Among 14 crystals that contain tantalum, one with a volume per atom of 12.517 Å³ is wanted, to within 0.400 Å³. The volume per atom is obtained for each candidate in turn with r2SCAN, using the unnamed code.

For every candidate, the mean atomic mass is known in advance:

\begin{tabular}{lr}
\hline
candidate & mean atomic mass (u) \\
\hline
KTaO3 (Amm2) & 53.6 \\
TiTaC2 (P4/mmm) & 63.2 \\
TaW7 (Im-3m) & 183.5 \\
K4TaSbO6 (P3) & 46.3 \\
TiTaN2 (P4/mmm) & 64.2 \\
TaPbS2 (P6\_3/mmc) & 113.1 \\
Ta6Al7 (R-3m) & 98.0 \\
MgTaNbO6 (P-42\_1m) & 43.8 \\
TaMoCN (Pmm2) & 75.7 \\
TaFePb2O6 (I4/m) & 74.7 \\
HfTa2SiC4 (P3m1) & 77.1 \\
TaNbSb2 (Imm2) & 129.3 \\
TaMoN2 (R-3m) & 76.2 \\
Ti2TaNbRu4 (Pmmm) & 96.7 \\
\hline
\end{tabular}

For crystals that contain tantalum, previous results indicate that the mean atomic mass and the volume per atom tend to rise together, a higher mean atomic mass mostly accompanying a larger volume per atom. The next candidate is chosen with this in mind.

The search starts with TaPbS2, which gives 21.965 Å³. This is too high, so the next candidate has a lower mean atomic mass: MgTaNbO6, with 43.8 u. It gives 11.400 Å³. A linear estimate based on the last two results puts the required mean atomic mass at about 51.1 u. The nearest candidate left is KTaO3, with 53.6 u, and the calculation gives 12.714 Å³. Being within the tolerance, this crystal satisfies the search, and no further candidates are examined.